The formation energy of crystals that contain tantalum and the search for a target value

The question is which of 12 crystals that contain tantalum reaches a formation energy of -0.949 eV/atom, to within 0.100 eV/atom. Each candidate is calculated in turn using r2SCAN in the unnamed plane-wave code.

The following table gives the known mean atomic mass of each candidate.

```
candidate  structure  mean atomic mass (u)
TaMo2N3        P-3m1                  69.1
Zr2TaSiC4       P3m1                  54.9
Ti2TaC3        P-3m1                  52.1
TaNbW2         F-43m                 160.4
TaWC2           Imm2                  97.2
TaGe2         P6_222                 108.7
Ta2C           Fd-3m                 124.6
Ta2O5           Pbam                  63.1
TaNbC2        P4/nmm                  74.5
TaMoN2          Imm2                  76.2
TaCd2N3         C2/m                  74.6
LaMg2TaO6       C2/m                  46.4
```

Among crystals that contain tantalum, a higher mean atomic mass has mostly come with a higher formation energy in earlier results. The search used this to decide which candidate to try.

1. We start with Ta2C, which gives a formation energy of -0.543 eV/atom.
2. Too high, so a crystal with a lower mean atomic mass is tried: TaGe2, at 108.7 u, which gives -0.195 eV/atom.
3. The result of TaGe2 goes against the rule of thumb and lies further from the target, so the mean atomic mass does not explain everything. The search continues. Since the value is too high, the next candidate is TaMoN2, with a lower mean atomic mass of 76.2 u. Its result is -0.894 eV/atom.

This crystal is therefore the one the search was looking for.